**Finding the share of Sr replaced by La that gives SrCa (CsCl type) a desired volume per atom**

The aim here is to find the share of Sr replaced by La at which SrCa (CsCl type) has a volume per atom of 45.771 Å³ to within 0.300 Å³. We address this with PBE in SIESTA. Runs are available at 0, 25, 50, 75 and 100 % and at no other settings.

The first run, at 25 %, gives 43.524 Å³. This is too low. We needed a second point to see which direction helps and chose 75 %, which gives 40.272 Å³. We had moved the wrong way, so the next run was placed at 0 %, on the other side. The result is 45.937 Å³. This meets the target of 45.771 Å³ within the tolerance, which concludes the search. If we interpolate between the calculated points, a value of exactly 45.771 Å³ corresponds to about 1.7 %.